Calculations with PBE in VASP 6.6.1, done for one candidate at a time, are used to find which of 10 crystals of space group P4/mmm has an elastic constant C11 of 284.92 GPa, within 20.00 GPa. Listed below is the mean nearest-neighbour distance for each candidate, as found in earlier calculations.

| candidate | mean nearest-neighbour distance (Å) |
|---|---|
| GaBi | 3.335 |
| Cs2BrCl | 3.704 |
| TiAl | 2.824 |
| FeCu3 | 2.542 |
| Ba2TaInO6 | 2.204 |
| MnIr | 2.632 |
| AgAu | 2.910 |
| ZrHfC2 | 2.339 |
| AlMo3 | 2.729 |
| Zr4CuHg | 3.001 |

Earlier results for crystals of space group P4/mmm show that those with a larger mean nearest-neighbour distance mostly have a lower elastic constant C11. This guides the choice of candidates. A first calculation, for ZrHfC2, yields an elastic constant C11 of 454.34 GPa. This is too high, so a crystal with a larger mean nearest-neighbour distance comes next: TiAl, whose mean nearest-neighbour distance is 2.824 Å. It gives 197.49 GPa. Next is MnIr, with a mean nearest-neighbour distance of 2.632 Å, closest among the remaining candidates to the estimate of 2.659 Å from a straight line through the last two results. It gives 585.95 GPa. Linear estimate from the last two results: a mean nearest-neighbour distance of about 2.781 Å. Nearest among those left is AlMo3 with 2.729 Å. Its result is 283.02 GPa. The target of 284.92 GPa is met within the tolerance by this crystal, and no further candidates are needed.